Searching among films that contain aluminium for a crystal with a chosen band gap

Among 10 films that contain aluminium, one with a band gap of 1.0 eV within 0.1 eV is sought. The calculations use LDA in Quantum ESPRESSO, one candidate at a time. Each candidate's mean nearest-neighbour distance, taken from earlier calculations, appears in the following table.

\begin{tabular}{lrrr}
\hline
candidate & crystal structure & film & mean nearest-neighbour distance (Å) \\
\hline
GaAl3As4(11-20) & R3m & 10.0 Å & 2.42 \\
TiAl2Ru3(110) & – & 12 Å, Ti at the surface & 2.53 \\
Al4InSbAs4(010) & Imm2 & 4.1 Å & 2.43 \\
ZrAl2Ru3(110) & – & 12 Å, Zr at the surface & 2.55 \\
Al2Cu(100) & I4/mcm & 11.9 Å & 2.46 \\
Al3In2As3P2(11-20) & R3m & 4.0 Å & 2.38 \\
AlInSbAs(11-20) & P3m1 & 4.3 Å & 2.50 \\
AlCo(110) & CsCl type & 7.9 Å & 2.39 \\
ScAlN2(11-20) & R3m & 6.5 Å & 1.88 \\
CaZrAl2Pb2(100) & I4mm & 4.3 Å & 2.88 \\
\hline
\end{tabular}

Guiding the choice is a rule from earlier results for films that contain aluminium: as mean nearest-neighbour distance rises, band gap mostly falls.

The first candidate is Al2Cu(100), with a band gap of 0.0 eV.

Too low. Next is ScAlN2(11-20), whose mean nearest-neighbour distance of 1.88 Å is smaller, with a result of 2.0 eV.

Since the result is too high, Al3In2As3P2(11-20) is chosen next for its larger mean nearest-neighbour distance of 2.38 Å, and it gives 1.8 eV.

Since the result is above the target, Al4InSbAs4(010) is chosen next for its larger mean nearest-neighbour distance of 2.43 Å. Its result is 1.4 eV.

With four runs completed, the search comes to an end without finding the wanted crystal. Both the results and the rule behind the search point to a mean nearest-neighbour distance between 2.43 Å and 2.46 Å. Among the candidates not yet computed, none has a value in that interval. The best result remains Al4InSbAs4(010)'s, with 1.4 eV.